Calculations with PBEsol in VASP are carried out at several values of the biaxial strain in the (001) plane until the density of WO3 (P2_1/c) lies within 0.008 g/cm³ of 7.202 g/cm³. The available runs are limited to the settings -1.5, -1, -0.5 and 0 %.

The search begins at 0 %, which gives 7.037 g/cm³. The last value was too low, and stretching a crystal usually lowers its density. Accordingly, -1 % is tried next and yields 7.148 g/cm³. Linear estimation from the last two runs suggests -1.49 %. Taking the nearest available setting, -1.5 %, one obtains 7.207 g/cm³. The result meets the target within the tolerance, and the search stops here, after three runs.

The complete sequence of runs is tabulated below.

```
strain (%),density (g/cm³)
0,7.037
-1,7.148
-1.5,7.207
```